Goal: find the biaxial strain in the (10-10) plane at which the strain normal to the plane of Si (P6_3/mmc) reaches −0.3 %, within 0.1 %. Calculations with PET-OMAD-S in UPET are used to answer this. Only -1, -0.5, +0.5 and +1 % are available as settings for the runs.

First run at −1 %: 0.6 %. Result too high at this point. It is known that a crystal that is stretched in a plane usually gets thinner across it. Following that, +0.5 % was tried and gave −0.3 %. Close enough to −0.3 %. Done after two runs.